This search looked for the pressure that gave PdPtSiGe (Pm) a lattice parameter a of 5.686 Å, within 0.005 Å. The lattice parameter a was calculated with PBE, using the unnamed code. The only settings at which runs could be carried out were 0, 2.5, 5, 7.5 and 10 GPa.

The first run, at 5 GPa, gave 5.661 Å.

At this point the value was too low. From physics, pressure usually shortens the lattice parameters. Following this, 2.5 GPa was run next and gave 5.686 Å. This met the target of 5.686 Å within the tolerance, so the search was complete.